The question is which biaxial strain in the (0001) plane brings the density of TaMn6Al3As3 (P-6m2) to 7.74 g/cm³, within 0.03 g/cm³. It is answered by MACE-MPA-0 calculations carried out with MACE. Runs are available at -3.6, -2.4, -1.2 and 0 % and at no intermediate or further settings.

At -1.2 %, the first calculation gives 7.57 g/cm³. Because stretching a crystal usually lowers its density, a value that is too low indicates which side to search. The next setting was -3.6 %, and the result was 7.91 g/cm³. A straight line through the last two runs reaches the target at about -2.4 %. The nearest available setting is -2.4 %, which gives 7.74 g/cm³. This is within the tolerance, so the search ends after three runs.